Search over pressure for a target density in ScAlIn2O6 (R3)

This section follows a search for the pressure that brings the density of ScAlIn2O6 (R3) to 6.13 g/cm³, with a tolerance of 0.02 g/cm³, based on PBEsol runs in GPAW 26.7.0. Runs are available at 0, 5, 10 and 15 GPa and at no other settings, which means the setting in question can only be one of these.

A first calculation at 0 GPa yields 5.85 g/cm³.

It is known that pressure raises the density. With the current value too low, this pointed the search toward 5 GPa, and the run there gave 6.00 g/cm³.

From a straight line through the last two runs, the target should be reached at about 9.3 GPa. The next run is therefore made at 10 GPa, the nearest setting available, and gives 6.14 g/cm³.

This lies within the tolerance, so the search ends here after three runs.